## Finding the isotropic strain that gives PbS (rock salt) a target width of the top valence band

At what isotropic strain does PbS (rock salt) reach a width of the top valence band of 4.4 eV, to within 0.1 eV? Calculations with r2SCAN in the unnamed plane-wave code can settle this. The choice is limited to -3.44, 0, +0.79 and +1.77 %, so any answer has to be one of those.

At 0 % the result is 3.5 eV. Too low, but a single run doesn't show the trend. A second run at +0.79 % gives 3.3 eV.

A linear estimate from the last two runs says about -3.55 %. So the next run is at -3.44 %, the nearest available, giving 4.4 eV. That is within the tolerance, so the search stops here.